## Screening crystals that contain oxygen for a given band gap

Which of 11 crystals that contain oxygen has a band gap of 3.7 eV, within 0.2 eV? The band gap is calculated with SCAN in VASP, one candidate at a time. The crystal structures were relaxed beforehand with PBEsol. The candidates and their known mean atomic masses:

| candidate | structure | mean atomic mass (u) |
|---|---|---|
| La2AlNiO6 | P4/mmm | 45.95 |
| BaTiAl2O6 | P4/mmm | 33.52 |
| MgAlGaO4 | Imma | 26.43 |
| HfTiPb2O6 | Amm2 | 73.68 |
| MgGaInO4 | Imma | 38.98 |
| WMoO6 | P2_1 | 46.97 |
| ScAlGaInO6 | R3 | 35.25 |
| ScInCu2O4 | P312 | 43.86 |
| SiO2 | P3_221 | 20.03 |
| ZnHgO2 | P3m1 | 74.49 |
| InAuO | Cmme | 109.26 |

The search is guided by earlier results for crystals that contain oxygen, in which a higher mean atomic mass mostly came with a smaller band gap.

The calculation for MgAlGaO4 comes first and yields 4.6 eV.

This is too high, so the next candidate has a higher mean atomic mass: ScAlGaInO6, with 35.25 u. It gives 3.7 eV.

With this result inside the tolerance, the crystal is identified and the search is complete after two runs.